Setting the lattice parameter a of Mg2PN3 (Cmc2_1) by adjustment of share of P replaced by As

The objective is a lattice parameter a of 9.7565 Å for Mg2PN3 (Cmc2_1), to within 0.0030 Å, by adjusting the share of P replaced by As. Each run is a PET-MAD-S 1.6 calculation in UPET 0.3.1. Only the following settings can be evaluated: 0, 8.33, 12.5 and 25 %.

The search begins at 25 %, which gives 9.7799 Å. The first run used the setting at one end of the available range, and its result was too high. Only settings on one side therefore remain, and the next run uses 12.5 %. It gives 9.7555 Å. This meets the tolerance, and the search is complete after two runs. By interpolation between the runs, a value of exactly 9.7565 Å corresponds to about 13.01 %.